The aim of this search is to find which of 15 films that contain potassium has an ionisation energy of 3.402 eV, within 0.200 eV. The ionisation energy is calculated for one candidate at a time with HSE06@PBE in GPAW. Before the present calculations, PBEsol had been used to relax the crystal structures. The candidates and their band gaps, as known from earlier calculations, are summarised below.

| candidate | crystal structure | film | band gap (eV) |
|---|---|---|---|
| K3Na2Cl5(010) | Immm | 12.1 Å | 6.249 |
| KBrF6(11-20) | R-3 | 3.8 Å | 5.138 |
| KIO3(010) | P2_1/m | 6.4 Å | 5.383 |
| RbKPtC2(11-20) | – | 10 Å, Rb at the surface | 1.582 |
| K4TeC4S3N4(010) | – | 13 Å, Te at the surface | 4.625 |
| CsKBr2(11-20) | P-3m1 | 4.7 Å | 5.448 |
| CsKCl2(110) | – | 9 Å, Cs at the surface | 5.067 |
| K4C4S3N4O(010) | – | 13 Å, O at the surface | 5.324 |
| KAgO2(010) | P2_1/c | 3.7 Å | 2.956 |
| KF(001) | rock salt | 5.3 Å | 7.060 |
| RbK2Cl3(110) | I4/mmm | 9.5 Å | 6.146 |
| KI(001) | rock salt | 7.0 Å | 4.983 |
| K2BrCl(11-20) | R-3m | 9.0 Å | 5.225 |
| K2Na3Cl5(001) | – | 14 Å, K at the surface | 5.858 |
| KMgAs(11-20) | P6_3mc | 4.5 Å | 1.596 |

Within films that contain potassium, earlier results suggest that the ionisation energy is mostly higher where the band gap is larger. The candidates are chosen with this in mind.

1. The first candidate is KIO3(010), whose ionisation energy comes out as 7.685 eV.
2. The last result is too high, so a crystal with a smaller band gap was taken next: RbKPtC2(11-20), with a band gap of 1.582 eV. It gave 2.719 eV.
3. A linear estimate from the last two results suggests a band gap of roughly 2.105 eV. The closest remaining candidate is KMgAs(11-20), with 1.596 eV, whose calculation yielded 3.423 eV.

As this agrees with the target of 3.402 eV, the crystal in question is the one sought, found after three runs.